Selection of a crystal by volume per atom from crystals that contain scandium

Target: a volume per atom of 14.41 Å³, within 0.30 Å³, among 14 crystals that contain scandium. Each candidate is calculated in turn with PBEsol in VASP 6.6.1.

For all candidates, the mean atomic mass is known beforehand:

```
candidate,structure,mean atomic mass (u)
SrSc2ZrO6,I-42m,36
NaScNCl,R3m,29
ScTaZnAs,Pmmn,92
ScNbAl2Sb2,F222,73
ScZrNi4Si4,Cmmm,48
ScNbAl2Sb2,Amm2,73
Sc2Cl3F3,P-6m2,32
ScAg,P4/nmm,76
Sc2AlIn3N6,C2/m,45
ScZrRu2,P4/mmm,85
Sc2TaNbO8,Cm,41
YSc2N3,I4/mmm,37
ScAlRh2,P4/mmm,69
Sc2CN,P4/mmm,29
```

Among crystals that contain scandium, a higher mean atomic mass has mostly gone with a larger volume per atom in earlier results. The search uses this as a guide. We start with Sc2TaNbO8, which gives 13.62 Å³. Too low, so we move to a higher mean atomic mass: ScZrNi4Si4, with 48 u, gives 13.47 Å³. Against the rule of thumb, ScZrNi4Si4 moved the result away from the target. The mean atomic mass is not all that counts, and the search goes on. To raise the result, ScAlRh2 is chosen for its higher mean atomic mass of 69 u. It gives 14.57 Å³. This crystal satisfies the target within tolerance and is the one sought.